### The mean nearest-neighbour distance of crystals of four elements: finding a match to a target

The task: find which of 11 crystals of four elements reaches a mean nearest-neighbour distance of 3.330 Å, within 0.030 Å, calculating one candidate at a time with r2SCAN in VASP 6.6.1. The candidates and their known mean atomic mass are as follows:

```
candidate   structure  mean atomic mass (u)
GaCd2AgSe4      I-42m                    90
Sr2NbSnO6        I4/m                    48
Hf3Nb3CN5        P4mm                    75
KMgScN2         P-4m2                    27
InTlCu2Se4     P222_1                    95
HfWSi2O8         Imm2                    46
AlGaAsP          Pmm2                    51
SrZrPI            R3m                    84
Ca6BiSbN2       Fm-3m                    60
Al8CoNi4Cu       P2/m                    41
NaSrInHg       P4/mmm                   107
```

For crystals of four elements, earlier results link a higher mean atomic mass to a larger mean nearest-neighbour distance in most cases, which guides the choice of candidate.

The first candidate is AlGaAsP, with a mean nearest-neighbour distance of 2.401 Å. Too low. Moving to a higher mean atomic mass, the next candidate is InTlCu2Se4 (95 u), which yields 2.477 Å. The value is too low, so NaSrInHg is tried next for its higher mean atomic mass of 107 u. It gives 3.332 Å. NaSrInHg gives 3.332 Å, which meets the target.